At what biaxial strain in the (100) plane does the volume per atom of Al3CoCu3 (Imm2) come to 12.553 Å³, within 0.010 Å³? This is answered by calculations with PBEsol, carried out in Quantum ESPRESSO. Within this data set, results can only be looked up at 0, +0.75, +1.5 and +2.25 %.

At 0 %, the first calculation gives 12.359 Å³. The current value is too low, and stretching a crystal usually gives it more volume. The search therefore moves to +1.5 %, which gives 12.547 Å³. Since this falls within the tolerance, the search is complete.